This section traces a search for the biaxial strain in the (0001) plane at which the band gap of MgZn2CdS4 (P3m1) equals 3.16 eV, within 0.01 eV, based on mBJ calculations performed in VASP. The structures used here had previously been relaxed with r2SCAN. No settings other than -2, -1, 0, +1 and +2 % were considered in the runs.

We begin at −2 %, where the calculation yields 3.11 eV. With the extreme setting already giving too low a value, the search can only proceed in one direction. The next run therefore uses −1 %, and the value it gives is 3.16 eV. The value falls within the tolerance, and the search stops here, having used two runs.